At which biaxial strain in the (001) plane does the density of W3MoTe4Se4 (Pm) reach 8.315 g/cm³, within 0.020 g/cm³? Calculations with rev-vdW-DF2 in VASP answer this. Only the settings -3, -1.5, 0, +1.5 and +3 % are available for a run, and the search stays within them.

We start at 0 % and obtain 8.462 g/cm³. At this point the value is too high. The next run uses +3 %, because stretching a crystal usually lowers its density, and it gives 8.311 g/cm³.

The result falls within the tolerance, which completes the search. The runs suggest, by interpolation, that exactly 8.315 g/cm³ lies at about +2.92 %.